The task is to find the share of Pb replaced by Sn that puts the lattice parameter a of Pb (fcc) at 4.79 Å, with a tolerance of 0.01 Å. We calculate with PBEsol, using VASP. The available settings are 0, 25, 50, 75 and 100 %. There are no runs at any other setting.

At 50 %, the result is 4.84 Å. That is too high, and one run does not tell us which way to go. So a second run at 100 %: it gives 4.73 Å. A linear estimate from the last two runs gives about 73 %. The closest available setting is 75 %, and it gives 4.78 Å. That is close enough to 4.79 Å, within the tolerance, so the search ends after three runs.